To find the biaxial strain in the (001) plane at which the strain normal to the plane of Pt2Ru2Si3Ge (Pm) comes to −1.1 %, give or take 0.3 %, I did a series of r2SCAN runs in VASP 6.6.1. The only settings available for runs are -3, -1.5, +1.5 and +3 %.

Starting at +3 %, I get −2.4 %. The result so far is too low. Since a crystal that is stretched in a plane usually gets thinner across it, I moved to −1.5 %, which gives 1.3 %.

From a linear estimate over the last two runs, the target should be near +1.4 %. The nearest setting I can use is +1.5 %: −1.2 %. That is within the tolerance, so the search ends here.

The table below lists every run from this page in the order they were done.

```
strain (%)  normal strain (%)
3                        −2.4
−1.5                      1.3
1.5                      −1.2
```